### SrTiO3 (cubic perovskite): biaxial strain in the (001) plane required for a given mean nearest-neighbour distance

The biaxial strain in the (001) plane is sought at which SrTiO3 (cubic perovskite) has a mean nearest-neighbour distance of 2.1237 Å (tolerance 0.0010 Å). Runs are done with r2SCAN+D3(BJ) in the unnamed code. Calculations are restricted to the settings 0, +1.5, +3 and +4.5 %.

At 0 %, the first calculation yields 2.1088 Å. Status: the value is too low. It is known that stretching a crystal usually moves its atoms apart. Setting +3 % lies on the side this indicates, and its result is 2.1234 Å. The search ends here, since the result is close enough to the target. Total: two runs.